## Selecting from crystals of space group Im-3m by heat capacity at 300 K

Calculations with PBEsol in VASP, done for one candidate at a time, are used to find which of 12 crystals of space group Im-3m has a heat capacity at 300 K of 24.52 J/(K·mol of atoms), within 0.09 J/(K·mol of atoms).

The table below lists the volume per atom of each candidate, taken from earlier calculations.

\begin{tabular}{lr}
\hline
candidate & volume per atom (Å³) \\
\hline
Sc3TiRu4 & 15.4 \\
Li3ScPd4 & 14.0 \\
Mg4AuRh3 & 15.1 \\
Mg4Ag3Au & 17.5 \\
Ti4FeRe3 & 14.2 \\
Ti4Fe3Re & 13.1 \\
Mg4AgAu3 & 17.3 \\
Al3Ru4Si & 12.9 \\
Sc4Cu3Ru & 16.4 \\
YSc3Ag4 & 20.3 \\
Sc4AgRh3 & 16.9 \\
Mg3CdAg4 & 17.8 \\
\hline
\end{tabular}

For crystals of space group Im-3m, earlier results point to a trend: a larger volume per atom mostly comes with a higher heat capacity at 300 K. The choice of candidates follows it.

For YSc3Ag4, the first candidate, the result is 25.36 J/(K·mol of atoms). The next candidate, Mg3CdAg4, has a smaller volume per atom (17.8 Å³), as the last result was too high. It gives 25.01 J/(K·mol of atoms). Next is Ti4FeRe3, with a volume per atom of 14.2 Å³, closest among the remaining candidates to the estimate of 14.3 Å³ from a straight line through the last two results. It gives 23.50 J/(K·mol of atoms). The last two results, joined by a straight line, point to a volume per atom of about 16.6 Å³. Taking Sc4Cu3Ru (16.4 Å³), the closest remaining, gives 24.58 J/(K·mol of atoms). That is close enough to 24.52 J/(K·mol of atoms), so the search stops after four runs.